## Setting the strain along [010] under uniaxial stress to reach a wanted minimum direct gap for Zr3HfSe12 (Cm)

We want the strain along [010] under uniaxial stress that brings the minimum direct gap of Zr3HfSe12 (Cm) to 1.098 eV, with a tolerance of 0.020 eV. To find it, we run calculations with r2SCAN in the unnamed plane-wave code at several settings. A relaxation with HSE06+D3 provided the crystal structures for these calculations. Keep in mind that results can be obtained for -3, -1.5, 0, +1.5 and +3 % only, so those are the settings we can check.

Run one is at 0 % and yields 0.953 eV. Too low so far. To see which way the value moves, we make a second run at +3 %, which gives 1.093 eV. The result falls within the tolerance, so the search is finished after two runs.